### Crystals that contain oxygen screened by band gap

This search goes through 12 crystals that contain oxygen to find a band gap of 4.4 eV, within 0.1 eV. One candidate is calculated at a time, using HSE06@PBE in GPAW. Before these calculations, the structures had been relaxed with PBEsol.

The candidates and their known mean atomic masses are as follows.

```json
[
  {"candidate": "Mg4SiGe2SnO12 (P1)", "mean atomic mass (u)": 29},
  {"candidate": "PtPb4O6 (R-3c)", "mean atomic mass (u)": 102},
  {"candidate": "ZrSn2PbO6 (Fm-3m)", "mean atomic mass (u)": 63},
  {"candidate": "CaZnSi2O6 (C2/c)", "mean atomic mass (u)": 26},
  {"candidate": "NbGaO4 (Pmc2_1)", "mean atomic mass (u)": 38},
  {"candidate": "K2Na2Cl2O (I4/mmm)", "mean atomic mass (u)": 30},
  {"candidate": "LiLaTe2O8 (I-4)", "mean atomic mass (u)": 44},
  {"candidate": "WO3 (P4/nmm)", "mean atomic mass (u)": 58},
  {"candidate": "Ba2HgB2O6 (R-3m)", "mean atomic mass (u)": 54},
  {"candidate": "CaZnW2O8 (P2)", "mean atomic mass (u)": 50},
  {"candidate": "Hf2GeSnO8 (C2/m)", "mean atomic mass (u)": 56},
  {"candidate": "Al2MoO6 (P-31m)", "mean atomic mass (u)": 27}
]
```

Among crystals that contain oxygen, a higher mean atomic mass mostly goes with a smaller band gap, according to earlier results. The search uses this as a guide.

1. First comes Hf2GeSnO8, with a band gap of 3.2 eV.
2. Too low. The search moves to a lower mean atomic mass and takes NbGaO4 (38 u). Its result is 4.3 eV.

This crystal meets the target, which ends the search after two runs.